Which of 10 crystals of space group P3m1 has a Young's modulus of 84 GPa, within 2 GPa? The Young's modulus is calculated with SevenNet-0 in SevenNet, one candidate at a time. The table lists the mean nearest-neighbour distance of each candidate, as obtained in earlier calculations.

| candidate | mean nearest-neighbour distance (Å) |
|---|---|
| TiCrC | 2.0289 |
| Cd6TeSeS4 | 2.6059 |
| AlGaInAs3 | 2.5110 |
| Al3GaSb2As2 | 2.5276 |
| AlGaInP3 | 2.4142 |
| Mg6TeSe5 | 2.6132 |
| Al6CoPt3 | 2.4952 |
| Zn3BeS4 | 2.2684 |
| AlGaInSb3 | 2.7236 |
| Mg2HgTe2Se | 2.7575 |

In earlier results for crystals of space group P3m1, the Young's modulus is mostly lower where the mean nearest-neighbour distance is larger. Candidates are chosen accordingly. The first candidate is AlGaInSb3, with a Young's modulus of 38 GPa. To bring the value up, Al3GaSb2As2 with a smaller mean nearest-neighbour distance (2.5276 Å) is calculated next: 56 GPa. A linear estimate from the last two results places the target near a mean nearest-neighbour distance of 2.2227 Å. The closest remaining candidate is Zn3BeS4, at 2.2684 Å, giving 84 GPa. The value falls inside the tolerance, so the search stops with this crystal.